**Required biaxial strain in the (11-20) plane for a given in-plane stress of LaCuO2 (R-3m)**

This memo records a search for the biaxial strain in the (11-20) plane at which LaCuO2 (R-3m) reaches an in-plane stress of 5.022 GPa, give or take 0.600 GPa. All runs use PET-MAD-S 1.6+D3(BJ) in UPET 0.3.1. Runs are available only at -3, -1.5, +1.5 and +3 %.

A first calculation at +1.5 % yields 2.732 GPa. It is known that more stretching needs more tensile stress. The value I have is too low, so I stepped to +3 % on the appropriate side and obtained 5.257 GPa. That is within tolerance, so I stopped there. By interpolation, the setting for exactly 5.022 GPa is close to +2.86 %.